Here's the question. We have 12 crystals of three elements. Which one has a volume per atom of 26.3 Å³, within 0.7 Å³? We calculate the volume per atom with rev-vdW-DF2 in VASP 6.6.1, one candidate at a time.

For each candidate we already know the mean atomic mass. Here it is:

| candidate | structure | mean atomic mass (u) |
|---|---|---|
| GeSb4S4 | P-3m1 | 76 |
| Zr4CN3 | Pm-3m | 52 |
| MgCu3O4 | I4mm | 35 |
| Au2WS4 | Ima2 | 101 |
| Ga3In5Te8 | P3m1 | 113 |
| Ti2SiGe | Pmmm | 49 |
| Y2Ge2O5 | P-3m1 | 45 |
| TiReTe4 | P-3m1 | 124 |
| ScHO2 | P2_1/m | 19 |
| Al3B5N8 | C2 | 15 |
| NbMoTe4 | P-6m2 | 117 |
| Sb2AsS2 | C2/m | 77 |

Here is a useful trend. Among crystals of three elements, when the mean atomic mass is higher, the volume per atom is mostly larger too. Earlier results show this. We follow it. The first run is Al3B5N8, and it gives 8.8 Å³. Too low. So next we want a higher mean atomic mass. That's Au2WS4, at 101 u. It gives 22.6 Å³. Put a straight line through the last two results. It puts the target at a mean atomic mass of about 124 u. Of those left, TiReTe4 comes closest, at 124 u. It gives 26.4 Å³. That is close enough to 26.3 Å³. We are done after three runs.